We ask at which biaxial strain in the (001) plane the strain normal to the plane of BaAl4PbTe8 (P422) reaches 1.69 %, within 0.20 %. We answer this with SevenNet-l3i5 calculations in SevenNet 0.13.0. Calculations are available only at -3, -1.5, +1.5 and +3 %.

Our first run uses -1.5 % and returns 0.79 %.

The current result is too low. It is known that a crystal that is stretched in a plane usually gets thinner across it. This points to -3 %, which yields 1.60 %.

This agrees with the target within the tolerance, and the search ends.